We search 9 crystals of space group Pbam for a formation energy of −0.61 eV/atom, allowing a tolerance of 0.07 eV/atom. Each candidate is treated individually with VASP at the PBEsol level.

The following table gives the volume per atom of the candidates, taken from previous calculations.

\begin{tabular}{lr}
\hline
candidate & volume per atom (Å³) \\
\hline
Cs2HgSe2 & 39.89 \\
Ta2Se5 & 28.29 \\
Cd2SiO4 & 10.85 \\
Ca2PbO4 & 13.71 \\
V2Se5 & 22.51 \\
Al2Ga2Bi2O9 & 12.37 \\
In4PbI6 & 36.57 \\
Cu2SnO4 & 11.04 \\
Ta2S5 & 25.53 \\
\hline
\end{tabular}

For crystals of space group Pbam, prior data suggest that the volume per atom and the formation energy rise together: a larger volume per atom mostly coincides with a higher formation energy. This relation is used to guide the search.

The initial candidate, Cd2SiO4, returns a formation energy of −1.76 eV/atom.

This result is too low, so a crystal with a larger volume per atom is chosen next: Ta2Se5, with a volume per atom of 28.29 Å³. It gives −0.35 eV/atom.

A linear estimate from the two most recent results suggests a volume per atom of approximately 25.07 Å³. The nearest remaining candidate is Ta2S5, with 25.53 Å³, which yields −0.65 eV/atom.

This identifies the crystal sought, and no further candidates need to be examined.